Volume per atom of Si9GeSn6 (R3m) as a function of strain along [11-20] under uniaxial stress

At which strain along [11-20] under uniaxial stress does the volume per atom of Si9GeSn6 (R3m) reach 25.34 Å³, within 0.01 Å³? PET-MAD-S 1.6 calculations in UPET 0.3.1 are used to find out. Runs are restricted to -1.5, -1, -0.5 and 0 %, with no intermediate settings possible.

A first calculation at -0.5 % returns 25.46 Å³. The value so far is too high. Since stretching a crystal usually gives it more volume, the next run uses -1 %, which gives 25.40 Å³. The last two runs, joined by a straight line, point to about -1.50 %. At -1.5 %, the nearest setting available, the result is 25.33 Å³. With the result this close to 25.34 Å³, within the tolerance, no further runs are needed. The search took three runs.